### Locating the pressure that gives Si5SnC6 (P3m1) a chosen lattice parameter a

This brief seeks the pressure that brings the lattice parameter a of Si5SnC6 (P3m1) to 3.1451 Å within 0.0020 Å, using PBEsol in VASP. No settings other than 0, 1.5, 3, 4.5 and 6 GPa are available for calculation.

A first run at 4.5 GPa yields 3.1368 Å. 1.5 GPa is chosen next because the value is too low and pressure usually shortens the lattice parameters. It gives 3.1518 Å. Drawing a straight line through the last two results gives about 2.8 GPa, so the next run is at 3 GPa, the nearest setting. It gives 3.1442 Å. This is within the tolerance, so the search ends.